Target: a density of 4.652 g/cm³ for Cs4CdPb3Br12 (Im-3m), within 0.010 g/cm³, to be reached by adjusting the biaxial strain in the (001) plane. Runs use PET-OMat-S+D3(BJ) in UPET 0.3.1. The settings open to us are limited to -1.2, 0, +1.2 and +2.4 %.

A first calculation at -1.2 % yields 4.751 g/cm³. Next run: +1.2 %, chosen because the value is too high and stretching a crystal usually lowers its density. It gives 4.568 g/cm³. Drawing a straight line through the last two results puts the target near +0.1 %. Next run at 0 %, the nearest available, gives 4.658 g/cm³. Target reached within the tolerance after three runs, so no further runs are needed.